At which biaxial strain in the (001) plane does the strain normal to the plane of Ba2ZrTiO6 (P4/mmm) come to -0.942 %, within 0.200 %? This is determined here by calculations with PBEsol, carried out in VASP. Runs can be performed at -3, -1.5, +1.5 and +3 %, and at no settings in between.

The first run, at -3 %, gives 1.924 %. At this point the result is too high. It is known that a crystal that is stretched in a plane usually gets thinner across it. This points the search toward +1.5 %, where the value is -0.832 %. Since this falls within the tolerance, the search is finished.